The question is which share of In replaced by Pb brings the lattice parameter c of In5SbAs4 (Cm) to 10.81 Å, within 0.01 Å. Calculations with LDA in SIESTA 5.4.2 answer it. The available settings are 0, 6.67, 10 and 20 %. No others can be run.

The first run, at 10 %, gives 10.70 Å. This undershoots the target. A second setting, 0 %, tests the direction. The result is 10.64 Å. Wrong direction. The next setting, 20 %, lies on the other side. It yields 10.81 Å. This meets the target of 10.81 Å within the tolerance. The search stops after three runs.